# Screening crystals of space group I4/mmm by density of states near the Fermi level

Task: among 12 crystals of space group I4/mmm, find one with a density of states near the Fermi level of 0.367 states/eV per atom to within 0.050 states/eV per atom. Candidates are calculated one after another with PBEsol in SIESTA 5.4.2. The crystal structures were relaxed beforehand with r2SCAN. Here is the mean atomic mass for every candidate, known before the search:

```
candidate,mean atomic mass (u)
Ta3Nb2,145.7
Ga4Ag3,86.1
Y2NiO4,42.9
Cu2AgPt,107.5
AlCu3Pt4,124.7
La2NiO4,57.2
Al3Ru4Mo,72.6
CoNi2Si6,38.3
ZrAl3,43.0
Fe2CoPt5,143.3
TaNb6,105.5
Sc2NiO4,30.4
```

Earlier results for crystals of space group I4/mmm show that those with a higher mean atomic mass mostly have a higher density of states near the Fermi level, which helps pick the next candidate.

First candidate: TaNb6, with a density of states near the Fermi level of 1.540 states/eV per atom.

Too high, so we chose CoNi2Si6, with a lower mean atomic mass of 38.3 u. It gives 0.158 states/eV per atom.

Drawing a straight line through the two latest points suggests a mean atomic mass near 48.5 u. So next is ZrAl3 (43.0 u): 0.269 states/eV per atom.

That falls short. Trying a higher mean atomic mass with Al3Ru4Mo (72.6 u) gives 0.415 states/eV per atom.

That settles it: this is the crystal we were looking for.